# Tuning the volume per atom of ZrTa3Nb4N8 (P3m1) by changing the biaxial strain in the (0001) plane

Using r2SCAN in VASP, we will search for the biaxial strain in the (0001) plane at which the volume per atom of ZrTa3Nb4N8 (P3m1) comes to 10.865 Å³, allowing a deviation of 0.020 Å³. Keep in mind that runs can only be done at the following settings: -1, -0.5, 0, +0.5 and +1 %.

As a first run, we take 0 %. This gives 10.797 Å³. So far the value is too low. Since stretching a crystal usually gives it more volume, the next setting should lie on the side this points to, so we try +1 %. It gives 10.960 Å³. From the last two runs, a linear estimate puts the target at roughly +0.42 %. We take +0.5 %, the nearest available setting, and obtain 10.878 Å³. We are now within the tolerance, which ends the search after three runs.